The density of crystals that contain phosphorus and a search for a set value

The task is to find which of 8 crystals that contain phosphorus has a density of 3.1 g/cm³, to within 0.1 g/cm³. We work through the candidates one by one. The calculations use PBE in SIESTA 5.4.2. The following table lists the mean atomic mass of the candidates, which is already known.

| candidate | mean atomic mass (u) |
|---|---|
| InP (zinc blende) | 72.9 |
| InB2PN2 (Cm) | 32.6 |
| La4PS3 (Pm-3m) | 85.3 |
| Cs2Zr2Au2PN3 (Fmm2) | 91.5 |
| Mg3P2 (P-3m1) | 27.0 |
| Ga4As3P (P-43m) | 66.8 |
| GaInP2 (Amm2) | 61.6 |
| AlGa3SbP3 (R3m) | 56.4 |

I used a trend from earlier results for crystals that contain phosphorus. In these, a higher mean atomic mass mostly comes with a higher density. First we calculate GaInP2. It gives 4.3 g/cm³. That value is too high. We move to a lower mean atomic mass and take InB2PN2, whose mean atomic mass is 32.6 u. The result is 3.4 g/cm³. We draw a straight line through the last two results. It meets the target at a mean atomic mass of about 22.9 u. The nearest remaining crystal is Mg3P2 (27.0 u). Its result is 2.2 g/cm³. The search ends here without a match. From the results so far and the search rule, the wanted crystal should have a mean atomic mass between 27.0 u and 32.6 u. None of the untried candidates has a mean atomic mass in this range. The closest result was that of InB2PN2, with 3.4 g/cm³.